Which of 10 films with (110) faces has an electron affinity of 2.937 eV, within 0.100 eV, is examined here with LDA in GPAW, the electron affinity being calculated for one candidate at a time. Values of the band gap are available from earlier calculations for all candidates and are collected in the table below.

```
candidate	crystal structure	film	band gap (eV)
GaAs(110)	Pa-3	12.2 Å	0.187
BaS(110)	rock salt	4.4 Å	2.446
CdTe(110)	zinc blende	11.3 Å	1.232
SiS2(110)	I-42d	13.3 Å	2.237
SrF2(110)	fluorite	8.0 Å	5.758
LiCl(110)	rock salt	9.0 Å	4.915
CsSc3Au2Te6(110)	C2/m	4.0 Å	0.767
SiC(110)	zinc blende	6.2 Å, H-capped	2.371
AlP(110)	zinc blende	5.8 Å	0.337
In3AsP2(110)	–	12 Å, As at the surface	0.904
```

Earlier results indicate that, within films with (110) faces, the electron affinity mostly falls as the band gap rises: those with a larger band gap have a smaller electron affinity. The search was directed on this basis.

The search is begun with BaS(110), giving 1.753 eV. This result is too low, so a crystal with a smaller band gap is taken next: In3AsP2(110), with a band gap of 0.904 eV. It gives 4.204 eV. A linear estimate from the two most recent results suggests a band gap of roughly 1.701 eV. The closest candidate left is CdTe(110), at 1.232 eV, which yields 4.152 eV. The result lies above the target. Accordingly, SiC(110), whose band gap of 2.371 eV is larger, is calculated next and gives 2.959 eV. This crystal is therefore the one that was sought, and the search was concluded after four runs.